The aim is to find, among 13 films with (100) faces that contain oxygen, a crystal whose minimum direct gap equals 3.3 eV to within 0.1 eV. Candidates are evaluated successively by LDA calculations with Quantum ESPRESSO.

Earlier calculations provide the mean nearest-neighbour distance for every candidate, as summarised in the following table.

```
candidate	crystal structure	film	mean nearest-neighbour distance (Å)
Sr2MgWO6(100)	I4/m	11.0 Å	1.99
MgZn2O3(100)	C2/m	13.4 Å	2.04
ZrTiO4(100)	I-4m2	7.7 Å	1.89
Ga3InO6(100)	–	12 Å, In at the surface	1.86
AlGa3O6(100)	–	12 Å, Al at the surface	1.84
SiGeO4(100)	Pmn2_1	5.5 Å	1.70
Hf3Ti2O10(100)	–	9 Å, Ti at the surface	1.96
Al2O3(100)	C2/m	5.7 Å	1.78
Hf3Sn2O10(100)	–	9 Å, Sn at the surface	2.07
Sr2HfTiO6(100)	I4/m	8.3 Å	2.02
HfTiO4(100)	P-42_1m	9.3 Å	1.87
AlGaO3(100)	C2/m	11.5 Å	1.83
SrTiO3(100)	I4/mcm	10.9 Å	1.97
```

As earlier results for films with (100) faces that contain oxygen show, candidates whose mean nearest-neighbour distance is larger usually have a minimum direct gap that is smaller. The search is steered by this trend. Calculation of the minimum direct gap of Hf3Ti2O10(100), the first candidate, gives 1.5 eV. With the result too low, AlGaO3(100) is selected for its smaller mean nearest-neighbour distance (1.83 Å). Its calculated value is 3.3 eV. Its result meets the target of 3.3 eV, so this is the crystal that was looked for.